At which biaxial strain in the (001) plane does the density of Au (fcc) reach 19.360 g/cm³, within 0.006 g/cm³? Calculations with PBEsol in CP2K answer this. The available settings are -2.25, -1.5, -0.75 and 0 %. Runs at other settings are not possible.

At −2.25 %, the first calculation gives 19.409 g/cm³.

It is known that stretching a crystal usually lowers its density. As the value so far is too high, −1.5 % is chosen next and yields 19.363 g/cm³. This meets the target 19.360 g/cm³ within the tolerance. The search ends here, after two runs.